Which of 12 crystals of space group P3m1 has a minimum direct gap of 1.7 eV, within 0.1 eV? We calculated the minimum direct gap with PBE in VASP, one candidate at a time. We list below the formation energy of each candidate. The values come from earlier calculations.

<table>
<tr><th>candidate</th><th>formation energy (eV/atom)</th></tr>
<tr><td>BeCdO2</td><td>-1.55</td></tr>
<tr><td>Al2Ga3InP6</td><td>-0.44</td></tr>
<tr><td>AlGa5In2N8</td><td>-0.38</td></tr>
<tr><td>Sc3Al2InN6</td><td>-1.19</td></tr>
<tr><td>CaZnSe2</td><td>-1.14</td></tr>
<tr><td>ScCuTe2</td><td>-0.76</td></tr>
<tr><td>Zn5SnS6</td><td>-0.68</td></tr>
<tr><td>Y3Al2BN6</td><td>-0.93</td></tr>
<tr><td>GaAl3N4</td><td>-1.17</td></tr>
<tr><td>Zn5PbTe5Se</td><td>-0.42</td></tr>
<tr><td>Mg2Zn3Hg3S8</td><td>-0.67</td></tr>
<tr><td>Mg2PbSeS2</td><td>-0.97</td></tr>
</table>

Among crystals of space group P3m1, a higher formation energy mostly goes with a smaller minimum direct gap, according to earlier results. This trend guided the search.

The first candidate is Mg2Zn3Hg3S8. Its minimum direct gap is 0.4 eV. The result falls short of the target. Sc3Al2InN6, with its lower formation energy of -1.19 eV/atom, gives 1.7 eV. This crystal meets the target of 1.7 eV, and the search ends.